We ask which of 14 gallium-doped crystals has a substitution energy of 8.223 eV, within 0.200 eV. The substitution energy is calculated with PBEsol in VASP, one candidate at a time. Earlier calculations provide the distance to the site's neighbours for all of the candidates, summarised in the table that follows.

| candidate | crystal structure | defect | mean distance to neighbours (Å) |
|---|---|---|---|
| Al2In | CdI2 type | Ga-doped, cell of 27 atoms | 3.0157 |
| HfTiSi2C4 | P3m1 | Ga-doped, cell of 32 atoms | 2.0619 |
| MgHg2Te2S | P3m1 | Ga-doped, cell of 24 atoms | 2.2860 |
| Nb3Ge | Pm-3n | Ga-doped, cell of 32 atoms | 2.8705 |
| AlIn2Sb3 | I-4m2 | Ga-doped, cell of 30 atoms | 2.6821 |
| Zn2SiO4 | I-42d | Ga-doped, cell of 28 atoms | 1.8395 |
| AlInP2 | P-4m2 | Ga-doped, cell of 32 atoms | 2.3812 |
| C | I4_1/amd | Ga-doped, −1% biaxial strain in the (001) plane, cell of 32 atoms | 1.7923 |
| MnCoB4 | Pmm2 | Ga-doped, cell of 24 atoms | 2.1868 |
| Si3Sn3N8 | P-6 | Ga-doped, cell of 28 atoms | 1.9182 |
| ScZnAlO4 | R3m | Ga-doped, cell of 28 atoms | 1.9041 |
| Ti3Sn | P6_3/mmc | Ga-doped, cell of 24 atoms | 2.8417 |
| Si3Sn | P3m1 | Ga-doped, cell of 36 atoms | 2.3861 |
| ZnSiAsP | Cc | Ga-doped, cell of 32 atoms | 2.3803 |

Earlier results for gallium-doped crystals show that those with a larger distance to the site's neighbours mostly have a lower substitution energy. This trend guides the choice among the candidates. The first candidate is Ga-doped Al2In, and its substitution energy comes out as -0.071 eV. Since the value is too low, we move to a crystal with a smaller distance to the site's neighbours, namely Ga-doped C at 1.7923 Å. Its result is 8.338 eV. Since this result falls within the tolerance, this is the crystal that was sought, found after two runs.